**Finding a target minimum direct gap among crystals of space group R-3m**

We look for a crystal with a minimum direct gap of 2.468 eV within 0.100 eV among 13 crystals of space group R-3m. Each candidate gets its own LDA (VWN) calculation in FLEUR MaX-R8.1. All structures were relaxed with PBEsol before these calculations.

Each candidate comes with a known mean atomic mass, listed below.

\begin{tabular}{lr}
\hline
candidate & mean atomic mass (u) \\
\hline
Zr3Ge3N8 & 43 \\
Li4PCl & 16 \\
Mg6ZnS7 & 31 \\
Pb7Se3S4 & 130 \\
InTlS2 & 96 \\
Pb2SeS & 131 \\
AlCuO2 & 31 \\
ScAlN2 & 25 \\
ZrRuN2 & 55 \\
MgGeO2 & 32 \\
NaSbS2 & 52 \\
NaTaN2 & 58 \\
MgZnO2 & 30 \\
\hline
\end{tabular}

Earlier results for crystals of space group R-3m show that those with a higher mean atomic mass mostly have a smaller minimum direct gap. We use this to guide the choice. We start with ZrRuN2, which gives 0.698 eV. The result falls short of the target. Next comes ScAlN2, whose mean atomic mass is lower at 25 u, and it yields 2.459 eV. This meets the target 2.468 eV, so this crystal is the one we look for. The search ends after two runs.